# Searching among crystals that contain silicon for a crystal with a prescribed density

In this protocol the density of 16 crystals that contain silicon is calculated one crystal after the other with PET-OMat-S in UPET until one of them reaches 13.03 g/cm³ within 0.40 g/cm³.

The candidates are listed below together with their mean atomic mass, which is known beforehand.

| candidate | mean atomic mass (u) |
|---|---|
| W2SiGe3 (Amm2) | 102.3 |
| Co2NiSi6 (P-3m1) | 38.3 |
| Pt2Si (antifluorite) | 139.4 |
| Y2Si (R-3m) | 68.6 |
| NiPt2RuSi4 (Pm) | 82.8 |
| TlIr2Si2 (P-3m1) | 129.0 |
| HfTiSiGe (Pm) | 81.8 |
| CoPt3Si4 (Pm) | 94.6 |
| Ti2ZnSi (Pmmm) | 47.3 |
| Si5SnPbC5 (P3m1) | 43.9 |
| TiMoSiC3 (P3m1) | 34.7 |
| Ta2MoSi6 (C222) | 69.6 |
| TiSi5C6 (P3m1) | 21.7 |
| VPt2Si (P2_1/m) | 117.3 |
| Zr3TiAl3Si (Pm) | 53.8 |
| Ta3Si5Ge (C2) | 84.0 |

For crystals that contain silicon, earlier results indicate that a higher mean atomic mass mostly comes with a higher density, so the next candidate is picked accordingly. The search starts with Ta3Si5Ge, whose density is calculated to be 9.30 g/cm³. Because the last result is too low, we move to VPt2Si, whose mean atomic mass of 117.3 u is higher. The calculation yields 12.78 g/cm³. This lies within the tolerance around the target of 13.03 g/cm³, so this crystal is the one sought, found after two runs.